We want the pressure at which CdBi2S4 (I-42d) has a density of 7.63 g/cm³. A deviation of up to 0.07 g/cm³ is acceptable. The calculations use PBE in VASP 6.6.1. Only the settings 0, 2, 4, 6 and 8 GPa are open to us.

The first run, at 0 GPa, gives 5.77 g/cm³. At this point the value is too low. A known fact helps here: pressure raises the density. It points the search toward 2 GPa. The value for 2 GPa is 6.04 g/cm³.

The direction was correct. The step was too short. At 4 GPa, further along, the value is 6.34 g/cm³. The last step went the right way but not far enough. So the next run is at 8 GPa, further on. It gives 7.65 g/cm³. The target was 7.63 g/cm³. This result lies within the tolerance, so we stop after four runs.